Which of these 13 gallium-doped crystals has a maximum gap near the Fermi level of 1.196 eV, give or take 0.100 eV? We go through them one by one, computing the maximum gap near the Fermi level with PBEsol in VASP.

Here is the distance to the site's neighbours for each candidate, taken from earlier calculations:

```
candidate  crystal structure                                                                defect  mean distance to neighbours (Å)
YScInN3                 P3m1                                            Ga-doped, cell of 24 atoms                             2.26
Si7Ge                    R3m                                            Ga-doped, cell of 32 atoms                             2.38
MgHgS2                   R3m  Ga-doped, +1.5% biaxial strain in the (0001) plane, cell of 28 atoms                             2.31
AlF3                    R-3c                                            Ga-doped, cell of 32 atoms                             1.88
SrTiO3                  P4mm                                            Ga-doped, cell of 30 atoms                             1.97
Si5Ge3                 P-43m                                            Ga-doped, cell of 32 atoms                             2.41
MgZnCdO3              P2_1/m                                            Ga-doped, cell of 24 atoms                             2.12
Zn2Cd3Te5                R3m                                            Ga-doped, cell of 30 atoms                             2.73
CdSnO3                  Pnma                                            Ga-doped, cell of 40 atoms                             2.47
CaZn2O3                 P3m1                                            Ga-doped, cell of 24 atoms                             1.92
Cs2NiO2               I4/mmm                                            Ga-doped, cell of 25 atoms                             1.69
SiGe3O8                  R-3                                            Ga-doped, cell of 24 atoms                             2.00
MgZnSi2O6                 R3                                            Ga-doped, cell of 40 atoms                             1.99
```

What guides the choice is a trend in earlier results for gallium-doped crystals: where the distance to the site's neighbours is larger, the maximum gap near the Fermi level is mostly smaller.

Our first pick is Ga-doped AlF3. It comes out at 6.958 eV. We're above the target, so we pick Ga-doped Zn2Cd3Te5, whose distance to the site's neighbours of 2.73 Å is larger. That gives 0.463 eV. Since that is too low, Ga-doped CdSnO3, with a smaller distance to the site's neighbours of 2.47 Å, is next. Result: 0.679 eV. Drawing a straight line through the last two points, the target should sit near a distance to the site's neighbours of 1.85 Å. The closest remaining candidate is Ga-doped CaZn2O3, at 1.92 Å, which gives 1.009 eV. Let me sum up where we are. The rule behind the search, together with the results in hand, narrows the distance to the site's neighbours of the crystal we need to the range from 1.88 Å to 1.92 Å. None of the remaining untried candidates sits inside it, so the search stops here. The closest value we saw was 1.009 eV, and it belongs to Ga-doped CaZn2O3.